**Finding the pressure that gives TaRu2W (Pmmm) a chosen density of states near the Fermi level**

For TaRu2W (Pmmm), the density of states near the Fermi level should reach 0.96 states/eV per atom, within 0.01 states/eV per atom. The task is to find the pressure at which this happens. Each run is a PBEsol calculation in GPAW. The set of possible settings is 0, 5, 10, 15 and 20 GPa, and no others can be run.

A first run is made at 0 GPa. It gives 1.05 states/eV per atom.

A value above the target at the end of the range leaves only one direction open. The run with 10 GPa comes next and gives 1.01 states/eV per atom.

A straight line through the last two runs reaches the target at about 22.5 GPa. The nearest available setting is 20 GPa. It gives 0.96 states/eV per atom.

This result is within the tolerance of the target. The search ends here.

All runs are collected in the following table. They appear in the order in which they were done.

```
pressure (GPa)	DOS within 0.2 eV of the Fermi level (states/eV per atom)
0	1.05
10	1.01
20	0.96
```